Screening crystals that contain aluminium by band gap

Which crystal, of 14 crystals that contain aluminium, reaches a band gap of 2.404 eV, within 0.100 eV? Candidates are calculated singly with PBE in VASP. Before these calculations, each structure was relaxed with r2SCAN. The mean atomic mass of each candidate is already known:

```
candidate	structure	mean atomic mass (u)
Ti3Al3C5	P6_3/mmc	25.87
AlRu3	Immm	82.55
Hf3Al3C5	P6_3/mmc	61.50
AlInO3	P6_3/mmc	37.96
Zr3Al3C5	P6_3/mmc	37.70
Ta4AlC3	P6_3/mmc	98.35
Al2GaAs3	P3m1	58.08
AlMo3	Immm	78.71
Al4As2PN	I-4	37.84
SrAl2SnO6	I-42m	35.63
NaMgAlO3	C2/c	20.38
AlGa4BN6	P3m1	33.39
MgAlGaO4	Imma	26.43
ZnAlGaO4	Imma	32.30
```

Earlier results for crystals that contain aluminium show that those with a higher mean atomic mass mostly have a smaller band gap. This guides the choice of candidate.

For ZnAlGaO4, the first candidate, the band gap comes out as 3.292 eV. Too high. Next comes AlInO3, with a higher mean atomic mass of 37.96 u. Result: 2.379 eV. This is the crystal that was looked for, so the search ends.